Among 11 crystals that contain tin, we look for one with a band gap of 0.17 eV, to within 0.04 eV. Candidates are calculated one after another with PBEsol in the unnamed code.

Before the search, the shortest interatomic distance of each candidate is known from previous calculations, as listed below.

| candidate | shortest distance (Å) |
|---|---|
| ZnSnO3 (R3c) | 1.99 |
| SnSe2 (2H-MoS2 type) | 2.78 |
| SnS2 (Fd-3m) | 2.57 |
| Mg2Sn (Fm-3m) | 2.92 |
| ZnSnAs2 (chalcopyrite) | 2.45 |
| ZnSnN2 (Pna2_1) | 2.04 |
| ZnSnP2 (chalcopyrite) | 2.36 |
| SnSe (zinc blende) | 2.88 |
| Zn2SnO4 (spinel) | 1.98 |
| K2Sn2O3 (R-3m) | 2.04 |
| SnSe (GeS type) | 2.73 |

Guide for the search: in earlier results for crystals that contain tin, a larger shortest interatomic distance mostly came with a smaller band gap.

We start with SnS2 and obtain 1.06 eV.

Too high, so we move to a larger shortest interatomic distance. For Mg2Sn, with 2.92 Å, the result is 0.00 eV.

A straight line through the last two points reaches the target at a shortest interatomic distance near 2.86 Å. Closest among the rest is SnSe (zinc blende), with 2.88 Å, giving 0.00 eV.

The result is too low. With a smaller shortest interatomic distance of 2.73 Å, SnSe (GeS type) is next and gives 0.21 eV.

That meets the tolerance. The search ends here after four runs.